We look for a mean nearest-neighbour distance of 2.8362 Å, within 0.0200 Å, among 14 crystals that contain platinum, calculating one candidate at a time with PBEsol in the unnamed code. Here are the candidates with their known mean atomic mass:

\begin{tabular}{lr}
\hline
candidate & mean atomic mass (u) \\
\hline
PtRu3 (Imm2) & 125 \\
Co2Cu4Pt (R3m) & 81 \\
Ni6PdPtSi8 (Pm) & 55 \\
Cu2PtW (P4/mmm) & 127 \\
V3Pt (Pm-3n) & 87 \\
Pt3Rh (Cmmm) & 172 \\
Au3Pt (I4/mmm) & 196 \\
Co3PtSi4 (Amm2) & 61 \\
Al6Co3PtRu2 (P4/mmm) & 61 \\
PtSe (P4\_2/mmc) & 137 \\
Al3NiPt (P3m1) & 67 \\
CoNiPd2Pt2 (P4mm) & 120 \\
TaNbAl10Pt4 (Cmmm) & 83 \\
ScPtSb (half-Heusler) & 121 \\
\hline
\end{tabular}

Earlier results for crystals that contain platinum show that those with a higher mean atomic mass mostly have a larger mean nearest-neighbour distance. We use this to guide the choice. The calculation for PtRu3, the first candidate, gives 2.6422 Å. That is too low, so the next crystal should have a higher mean atomic mass: Pt3Rh, with 172 u. It gives 2.7463 Å. Too low. We pick a crystal with a higher mean atomic mass, Au3Pt (196 u), and get 2.8310 Å. That is close enough to the target of 2.8362 Å, so this crystal is the answer.